We want a mean nearest-neighbour distance of 2.8754 Å for Nb (bcc), within 0.0005 Å. The setting to change is the share of Nb replaced by Ta. All runs are PBE calculations in VASP 6.6.1. The choice is limited to 0, 25, 50, 75 and 100 %. A run at a setting in between is not possible.

We begin with 50 % and obtain 2.8694 Å. We are below the target. To find the direction, we also run at 75 %. This gives 2.8720 Å. We moved the right way but not far enough. At 100 % we get 2.8751 Å. This is close enough to 2.8754 Å. The search ends after three runs.